The mean nearest-neighbour distance of crystals of space group P3m1 and the search for a match

Can one of 10 crystals of space group P3m1 reach a mean nearest-neighbour distance of 2.1714 Å? A match within 0.0300 Å counts. We test candidates one after another with PET-OMat-S, run in UPET. The table below gives the mean atomic mass of each candidate, which is known in advance.

| candidate | mean atomic mass (u) |
|---|---|
| TiCrN | 38.0 |
| Cd3Hg3Te5Se | 138.0 |
| Cd2PbTe3 | 135.8 |
| ScGa2B3N6 | 25.1 |
| Ti2Ta3Nb3C4 | 80.4 |
| Al3NiIrRu | 72.2 |
| Zr3Ti3C4 | 46.5 |
| AgGaS2 | 60.4 |
| MnZnTeSe | 81.7 |
| SiGe11 | 68.9 |

A rule of thumb guides the next pick. In earlier results for crystals of space group P3m1, those with a higher mean atomic mass mostly have a larger mean nearest-neighbour distance. ScGa2B3N6 comes first. It gives 1.7048 Å. The result is below the target. We turn to a crystal with a higher mean atomic mass: SiGe11, at 68.9 u. Its result is 2.4746 Å. Draw a straight line through the last two points. It reaches the target at a mean atomic mass of roughly 51.6 u. Zr3Ti3C4, at 46.5 u, is the closest match left. It gives 2.1902 Å. That matches the target of 2.1714 Å. The search ends here, after three runs.